**Finding the biaxial strain in the (001) plane that gives KNbO3 (cubic perovskite) a target band gap**

The aim of this search is to find the biaxial strain in the (001) plane at which the band gap of KNbO3 (cubic perovskite) reaches 1.36 eV, within 0.01 eV. Each run is a PBEsol calculation in GPAW 26.7.0. No run can be made at settings other than 0, +1, +2 and +3 %.

The starting point is 0 %, and the result there is 1.51 eV. Because the first run was made at an extreme setting and came out too high, every remaining choice lies on one side of it. The workflow therefore moves to +1 %, and this run returns 1.46 eV.

A linear estimate from the last two results places the target near +3.0 %. The next run is therefore at +3 %, the closest setting available, and it gives 1.37 eV. This result is within the tolerance, so the search ends here.